Which of these 13 crystals of three elements has a volume per atom of 10.198 Å³? We accept anything within 0.300 Å³ and check candidates one by one with SevenNet-l3i5 calculations in SevenNet.

We don't have to calculate the mean atomic mass. It is already known for all candidates:

| candidate | structure | mean atomic mass (u) |
|---|---|---|
| AlFe3O6 | R3 | 29.1 |
| HfPdSi2 | Pmma | 85.3 |
| Mg5Zn2O7 | C2/m | 26.0 |
| Ta2ZnO6 | P4_2/mnm | 58.1 |
| SrSb2O6 | P-31m | 47.5 |
| YGa3O6 | R3 | 39.4 |
| ScGa3O6 | Cm | 35.0 |
| Li5NbO5 | C2/m | 18.9 |
| Hf2ZnO5 | Cmcm | 62.8 |
| Si3Ge3N8 | C2 | 29.6 |
| Ca5Zn2O7 | C2/m | 31.7 |
| HfMoP2 | P-3m1 | 84.1 |
| LaFeS3 | cubic perovskite | 58.2 |

We can use a trend from earlier results: among crystals of three elements, the mean atomic mass and the volume per atom mostly rise together. So when the volume per atom should be larger, we pick a candidate whose mean atomic mass is higher.

Starting with Si3Ge3N8, the volume per atom is 10.633 Å³.

Too high. Mg5Zn2O7, whose mean atomic mass is 26.0 u, is lower in mean atomic mass and gives 9.804 Å³.

This is below the target. The next crystal is AlFe3O6, whose mean atomic mass of 29.1 u is higher. It gives 10.065 Å³.

So this crystal is the one we wanted, and we are done.